The aim is to find the strain along [0001] under uniaxial stress at which the transverse speed of sound of ZnBeS2 (P3m1) reaches 3.623 km/s, within 0.004 km/s. Calculations with PBEsol in Quantum ESPRESSO 7.5 are used to answer this. At settings other than -2, -1, 0, +1 and +2 %, no runs could be done.

The search begins at 0 %, and the result there is 3.591 km/s. This lies below the target. To find out which way to go, a second run is made at −2 %, and it gives 3.542 km/s.

A linear estimate based on the last two runs points to about +1.3 %. We therefore run at +1 %, the closest available setting, and obtain 3.610 km/s. From a straight line through the last two runs, the target should be reached near +1.6 %. The run at +2 %, the nearest available setting, gives 3.626 km/s. The difference from the target is within the tolerance, and the search was complete after four runs.